# A search among crystals that contain tellurium for a given density of states near the Fermi level

Goal: find, among 11 crystals that contain tellurium, a crystal whose density of states near the Fermi level is within 0.010 states/eV per atom of 0.687 states/eV per atom. The density of states near the Fermi level of each candidate is calculated separately with LDA in VASP 6.6.1. The structures had been relaxed with rev-vdW-DF2 before these calculations.

The following table gives the known mean atomic mass of every candidate.

| candidate | mean atomic mass (u) |
|---|---|
| ZrMoTe4 (P-6m2) | 116.3 |
| BeGeTeC (R3m) | 55.3 |
| BeSnTeC (R3m) | 66.8 |
| WSnTe4 (P-6m2) | 135.5 |
| TiPbTe3 (R3m) | 127.6 |
| TiBeTeC (R3m) | 49.1 |
| ZrBeTeC (R3m) | 60.0 |
| Pt2Te2SeS (Pm) | 126.1 |
| Ga2Ge2Te5 (P-3m1) | 102.5 |
| Ti2Ge2Te5 (P-3m1) | 97.7 |
| NbGe2AsTe5 (P3m1) | 105.7 |

Among crystals that contain tellurium, a higher mean atomic mass has mostly gone with a lower density of states near the Fermi level in earlier results, and the search uses this as a guide.

1. The first candidate is Pt2Te2SeS, with a density of states near the Fermi level of 0.332 states/eV per atom.
2. Too low. Next is TiBeTeC, whose mean atomic mass is lower at 49.1 u. Result: 0.693 states/eV per atom.

Result: TiBeTeC, with 0.693 states/eV per atom, meets the target of 0.687 states/eV per atom.